Tuning the volume per atom of In4Ni3Sn (P4mm) through the strain along [110] under uniaxial stress

I looked for the strain along [110] under uniaxial stress at which In4Ni3Sn (P4mm) has a volume per atom of 18.202 Å³, within 0.007 Å³. The runs used r2SCAN in VASP. We can only run it at 0, +0.75, +1.5 and +2.25 %.

I started at 0 %. That gave 18.158 Å³. We are too low at this point. It is known that stretching a crystal usually gives it more volume. That points to +0.75 %, which gives 18.183 Å³.

A straight line through the last two runs reaches the target at about +1.32 %. The nearest available setting is +1.5 %. It gave 18.220 Å³. I could not reach 18.202 Å³. The neighbouring settings +0.75 % and +1.5 % bracket it, but both results are outside the tolerance. +1.5 % is closest, with 18.220 Å³. A straight line between them crosses the target near +1.14 %.

All runs are in the table below, first to last.

| strain (%) | volume per atom (Å³) |
|---|---|
| 0 | 18.158 |
| 0.75 | 18.183 |
| 1.5 | 18.220 |